### Matching a wanted density of states near the Fermi level among films that contain tungsten

This report tracks a search among 14 films that contain tungsten for a density of states near the Fermi level of 0.48 states/eV per atom within 0.02 states/eV per atom, using PBE in GPAW, one candidate per run. The table lists the mean nearest-neighbour distance of each candidate as obtained in earlier calculations.

| candidate | crystal structure | film | mean nearest-neighbour distance (Å) |
|---|---|---|---|
| W2Mo3(100) | C2/m | 6.5 Å | 2.626 |
| Ti2W7(001) | – | 14 Å, Ti at the surface | 2.730 |
| TaWSi2Ge2(100) | C2/m | 8.2 Å | 2.613 |
| W3Si5Ge(010) | Imm2 | 4.9 Å | 2.492 |
| WMoSi2Ge2(110) | P4mm | 9.3 Å | 2.567 |
| W3Si4Ge2(100) | Fmm2 | 6.9 Å | 2.547 |
| WB(001) | Cmcm | 7.8 Å | 2.062 |
| WP2(010) | Cmc2_1 | 11.2 Å | 2.293 |
| CoWP(100) | Pnma | 8.7 Å | 2.272 |
| WSiC2(11-20) | P3m1 | 7.8 Å | 1.902 |
| WO2(001) | P4_2/mnm | 6.8 Å | 1.938 |
| W3Mo2(100) | – | 13 Å, W at the surface | 2.645 |
| Ta4W(111) | – | 10 Å, W at the surface | 2.684 |
| WSi2(110) | I4/mmm | 4.6 Å | 2.553 |

In earlier results for films that contain tungsten, the density of states near the Fermi level is mostly higher where the mean nearest-neighbour distance is larger. This is used to pick candidates.

Starting with W3Si4Ge2(100), we obtain a density of states near the Fermi level of 0.62 states/eV per atom. Too high. We move to a smaller mean nearest-neighbour distance and take WP2(010) (2.293 Å), which gives 0.38 states/eV per atom. A straight line through the last two results meets the target at a mean nearest-neighbour distance of about 2.399 Å, so we calculate W3Si5Ge(010), the nearest remaining at 2.492 Å, and get 0.52 states/eV per atom. The search has ended without a match. The results so far and the search rule put the wanted mean nearest-neighbour distance between 2.293 Å and 2.492 Å, but no untried candidate falls in that range. The closest result came from W3Si5Ge(010), with 0.52 states/eV per atom.